Tuning the lattice parameter c of K2AlAuI6 (P4/mmm) by pressure

Search for the pressure that brings the lattice parameter c of K2AlAuI6 (P4/mmm) to 11.07 Å, within 0.03 Å. The values are calculated with WC in SIESTA 5.4.2. The set of possible settings is fixed. It consists of 0, 2, 4 and 6 GPa.

First run: 2 GPa, giving 11.28 Å. Because pressure usually shortens the lattice parameters and the current value is too high, the next setting to try is 4 GPa. This yields 11.09 Å. That meets the tolerance, and the search stops after two runs.